**Finding the pressure that gives W4Si3Ge5 (Imm2) a desired lattice parameter a**

At which pressure does the lattice parameter a of W4Si3Ge5 (Imm2) come to 4.5421 Å, within a tolerance of 0.0050 Å? To answer this, a series of r2SCAN calculations was run in the unnamed plane-wave code. Calculations are available only at 0, 5, 10 and 15 GPa, so the answer can be given only in terms of these settings.

The first run, at 10 GPa, gives 4.5717 Å. The present value is too high. Given that pressure usually shortens the lattice parameters, the appropriate step is towards 15 GPa, and the run at that setting returned 4.5408 Å.

No further calculation is required, as this result already lies within the tolerance. Interpolation between the calculated points places the setting for exactly 4.5421 Å at about 14.79 GPa.